Target: a volume per atom of 22.08 Å³ for Al4Sb2PN (R3m), give or take 0.03 Å³. The setting to find is the pressure. Calculations are done with PET-OMat-S in UPET. The available settings are 0, 0.5, 1 and 2 GPa. There are no runs at any other setting.

Starting point: 0 GPa, which gives 22.27 Å³.
We know that pressure lowers the volume per atom. With the current value too high, that points to 1 GPa, and the run there gives 21.91 Å³.
On a straight line through the last two results, the target sits at about 0.53 GPa. At 0.5 GPa, the nearest setting, we get 22.08 Å³.
That is within the tolerance, so the search stops here.

Written out in one place, the runs above in the order they were made:

| pressure (GPa) | volume per atom (Å³) |
|---|---|
| 0 | 22.27 |
| 1 | 21.91 |
| 0.5 | 22.08 |